## Which of the crystals of three elements has the wanted Young's modulus

Which of 10 crystals of three elements has a Young's modulus of 293.87 GPa, within 10.00 GPa? We calculated the Young's modulus one candidate at a time with r2SCAN in the unnamed plane-wave code. For each candidate the volume per atom is already known from earlier calculations:

```
candidate                  volume per atom (Å³)
HfTiSi4 (F222)                           15.043
GeSnO4 (Cmmm)                            10.668
Zr2N2O (I4/mmm)                          17.797
V2FeW (Heusler)                          12.996
Zr2HfN4 (I-42d)                          15.677
Al3GaO6 (R3)                              8.772
SrHfO3 (cubic perovskite)                13.968
Mg2AsH (P4/mmm)                          16.101
SnPb5O8 (P4_22_12)                       18.171
TiInN2 (P4/mmm)                          11.222
```

The choice is guided by earlier results for crystals of three elements, in which a larger volume per atom mostly came with a lower Young's modulus.

The first candidate is Zr2HfN4, whose Young's modulus comes out as 71.51 GPa. Since the result is too low, we chose GeSnO4, whose volume per atom is smaller at 10.668 Å³, and obtained 302.14 GPa. This is within the tolerance, so the crystal sought has been found after two runs.